Search for the biaxial strain in the (010) plane that brings the effective electron mass of LiAgP2S6 (C2) to 1.890 mₑ, within 0.010 mₑ, using PBEsol calculations in VASP. We are restricted to -1.5, -1, -0.5 and 0 %. Any other setting cannot be run.

Run 1, at 0 %, gives 1.674 mₑ.

A value below the target at the end of the range leaves only one direction open. The run with -0.5 % comes next and gives 1.742 mₑ.

From a linear estimate the target lies at about -1.59 %. The run at -1.5 %, as near as is available, gives 1.883 mₑ.

This is close enough to 1.890 mₑ, so the search ends here, after three runs.